The aim is to find the biaxial strain in the (001) plane at which ZrHfO4 (Pc) has an energy of the first bright exciton of 5.17 eV, to within 0.01 eV. Each run uses HSE06+BSE in VASP 6.6.1. Relaxation of the structures was done separately, with r2SCAN, before the present calculations. No setting other than -0.5, 0, +0.5 and +1 % is available for a run.

Run one is made at 0 % and gives 5.28 eV.

The value is above the target, but the direction of change is not yet known. At -0.5 %, a second run gives 5.32 eV.

A linear estimate from the last two results puts the target near +1.38 %. The closest setting available, +1 %, gives 5.17 eV.

The target was 5.17 eV. This result is within the tolerance, so no further run is needed.